Picking a crystal with a given defect formation energy from boron vacancies

This search goes through 11 boron vacancies to find one with a defect formation energy of 4.21 eV, within 0.20 eV. The defect formation energy is calculated for one candidate at a time, using PBEsol in VASP.

Here is the outward shift of the neighbours of each candidate, taken from earlier calculations.

| candidate | crystal structure | defect | mean outward shift of neighbours (Å) |
|---|---|---|---|
| MoB2 | R-3m | B vacancy (site 2 of 2), cell of 23 atoms | −0.06 |
| Fe2B | I4/mcm | B vacancy, cell of 23 atoms | −0.02 |
| BaB2S4 | Cc | B vacancy (3-fold site), cell of 27 atoms | −0.21 |
| B | R-3m | B vacancy (6-fold site), cell of 47 atoms | −0.03 |
| AlInBN3 | Cm | B vacancy (next to 3 N), cell of 35 atoms | 0.29 |
| Ti2TaNbB8 | Pmmm | B vacancy (site 1 of 2), cell of 23 atoms | 0.00 |
| CrB2 | P6/mmm | B vacancy, cell of 23 atoms | −0.06 |
| AlBP2 | R3m | B vacancy, cell of 27 atoms | −0.30 |
| RuB2 | Pmmn | B vacancy, cell of 23 atoms | −0.08 |
| InBO3 | R-3c | B vacancy, cell of 39 atoms | −0.05 |
| BC2N | Pmm2 | B vacancy, cell of 31 atoms | 0.04 |

Among boron vacancies, a larger outward shift of the neighbours has mostly gone together with a higher defect formation energy in earlier results, which helps guide the choice here.

1. First up is the B vacancy in BC2N, with a defect formation energy of 5.72 eV.
2. To bring the value down, we choose a crystal with a smaller outward shift of the neighbours, namely the B vacancy in B (−0.03 Å). The result is 4.32 eV.

This is close enough to the target of 4.21 eV, so the search ends with this crystal after two runs.